At which pressure does the lattice parameter a of Zn3SeS2 (P6_3mc) come to 3.8120 Å, within 0.0050 Å? I used Stillinger-Weber calculations in LAMMPS to find out. Calculations are possible at 0, 2, 4, 6 and 8 GPa only, and at no other setting.

A first calculation at 0 GPa gives 3.8925 Å. The current value is too high. From physics, pressure usually shortens the lattice parameters. The next setting is therefore 2 GPa, and there the value is 3.8612 Å. Taking the last two runs and joining them by a straight line gives about 5.1 GPa for the target. Running 6 GPa, the closest available, gives 3.8136 Å. That result lies close enough to the target of 3.8120 Å, and the search stops after three runs.